Which of 15 crystals of space group R3m has a maximum zone-centre phonon frequency without LO shift of 552 cm⁻¹, within 20 cm⁻¹? Calculations with SevenNet-l3i5 in SevenNet answer this, one candidate at a time. Each candidate's mean atomic mass is known beforehand, as the following table shows.

| candidate | mean atomic mass (u) |
|---|---|
| TiAl3Ni3W | 61 |
| HgPbSeS | 130 |
| Hg5Te4S | 155 |
| GePb2C | 125 |
| Ti3Co8Mo | 59 |
| MgHg3Se2S2 | 106 |
| YTaCu8Ag2 | 83 |
| TiWC | 81 |
| GaHgSbTe | 130 |
| In2NiCu2Ag3 | 92 |
| Mg2Zn5SeS6 | 46 |
| SrHfO2F2 | 56 |
| CoCu2Pt | 95 |
| Mg2ZnCdO4 | 36 |
| NiCu2Ag3Sn2 | 93 |

Earlier results for crystals of space group R3m show that those with a higher mean atomic mass mostly have a lower maximum zone-centre phonon frequency without LO shift. This guides the choice among the candidates.

A first calculation, for HgPbSeS, gives 189 cm⁻¹. Since the result falls short of the target, we turn to a lower mean atomic mass and take Mg2Zn5SeS6, with 46 u, which gives 378 cm⁻¹. Being too low, this points towards a lower mean atomic mass. The candidate Mg2ZnCdO4, with a mean atomic mass of 36 u, gives 572 cm⁻¹. With this value inside the tolerance, the crystal in question has been found.